Among 11 crystals that contain bismuth, the task is to identify a crystal whose formation energy equals −0.3310 eV/atom within 0.0500 eV/atom. Each candidate in turn is calculated with PBE in CP2K. For each candidate, the volume per atom is already known from earlier calculations. These values are listed below.

| candidate | volume per atom (Å³) |
|---|---|
| SnBi (I-4m2) | 32.1 |
| TaBiS2 (R-3m) | 20.8 |
| GaBiTeO2 (I4mm) | 18.3 |
| Hf3Ru3BiP2 (P-6) | 16.9 |
| AuBiO2 (P4mm) | 16.7 |
| AgMo2BiO8 (I-4) | 14.1 |
| In12BiSb2As3P6 (P1) | 30.1 |
| K2AgBi (Cmcm) | 37.7 |
| Al2BiSb (P-4m2) | 32.0 |
| Y2GaSn2Bi (Amm2) | 27.2 |
| AlBiO4 (P6_3mc) | 26.6 |

For crystals that contain bismuth, it is known from earlier results that the volume per atom and the formation energy mostly rise together: those with a larger volume per atom tend to have a higher formation energy. This served as a guide in choosing.

The first calculation is made for TaBiS2 and gives −0.0034 eV/atom. As this is above the target, the next candidate is AuBiO2, whose volume per atom of 16.7 Å³ is smaller. Its calculation yields −0.2825 eV/atom. This value meets the target within the tolerance, so this crystal is the one being looked for.